**Finding the biaxial strain in the (001) plane for a target band gap in SiGe3O8 (Immm)**

Calculations with PBE in FLEUR MaX-R8.1 are used to find a suitable biaxial strain in the (001) plane for SiGe3O8 (Immm). The target is a band gap of 2.451 eV. The tolerance is 0.040 eV. Calculations are restricted to the settings -3, -2, -1 and 0 %.

The starting setting is −3 %. The calculated value there is 2.697 eV.

The first run used the setting at one end of the range, and its value is too high. Only settings on one side of it remain. The next run uses −2 %. It gives 2.437 eV.

This meets the tolerance. The workflow ends the search.

From the runs, the setting for exactly 2.451 eV is estimated at about −2.05 % by interpolation.